The question for WMoSb2P2 (Cm) is this: at which biaxial strain in the (001) plane does its in-plane stress come to 3.274 GPa, within 0.700 GPa? Calculations with PBEsol in VASP will tell us. Here the choice is limited: a run can be performed at -2.4, -1.2, +1.2 and +2.4 %, and at no other setting.

Our first run is made at +2.4 % and returns 6.409 GPa.
We know that more stretching needs more tensile stress. With the current value too high, this points us toward −1.2 %, and the run there gives −3.553 GPa.
The straight line through the two most recent runs crosses the target at about +1.3 %. Taking the closest available setting, +1.2 %, we find 3.337 GPa.
This meets the target of 3.274 GPa within the tolerance, which brings the search to an end.

All of the runs described above appear in the table below, which keeps them in the order in which they were made.

| strain (%) | in-plane stress (GPa) |
|---|---|
| 2.4 | 6.409 |
| −1.2 | −3.553 |
| 1.2 | 3.337 |